The aim was to find which of 12 crystals that contain phosphorus had a bulk modulus of 70.3 GPa, within 2.0 GPa. The bulk modulus was calculated with PET-OMat-S in UPET 0.3.1 for one candidate at a time.

The following table records the mean nearest-neighbour distance of the candidates, taken from calculations made earlier.

\begin{tabular}{lrr}
\hline
candidate & structure & mean nearest-neighbour distance (Å) \\
\hline
YInP2 & R-3m & 2.79 \\
Y2MgP2Br2 & R3m & 2.64 \\
MnFeP2 & Pmn2\_1 & 2.25 \\
Al4As3P & P6\_3mc & 2.42 \\
Cd4P6ICl & C2 & 2.45 \\
Al4GaAsP4 & Cm & 2.39 \\
Si3P4 & P31c & 2.25 \\
In4Sb3P & P3m1 & 2.76 \\
Al2Ga4As3P3 & Cm & 2.41 \\
AlGa3Sb2P6 & P1 & 2.43 \\
Co2PI & P-6m2 & 2.42 \\
Al5GaSb4AsP & Pm & 2.54 \\
\hline
\end{tabular}

Earlier work on crystals that contain phosphorus had shown a general tendency for a larger mean nearest-neighbour distance to accompany a lower bulk modulus, and the search followed this tendency.

The first candidate was Y2MgP2Br2, whose bulk modulus came out as 33.8 GPa.

As the value fell short of the target, the next candidate was Cd4P6ICl, whose mean nearest-neighbour distance was smaller at 2.45 Å. The result was 39.1 GPa.

Being too low, the result led to the choice of MnFeP2, a crystal with a smaller mean nearest-neighbour distance of 2.25 Å, which yielded 177.4 GPa.

A straight line through the last two results put the target at a mean nearest-neighbour distance of about 2.40 Å. Of the candidates left, Al4GaAsP4 came nearest, at 2.39 Å, and it gave 77.9 GPa.

By a linear estimate from the two latest results, the target corresponds to a mean nearest-neighbour distance of about 2.40 Å. The closest remaining candidate, Al2Ga4As3P3 at 2.41 Å, yielded 69.2 GPa.

The value agreed with the target of 70.3 GPa, so this crystal was taken as the one sought.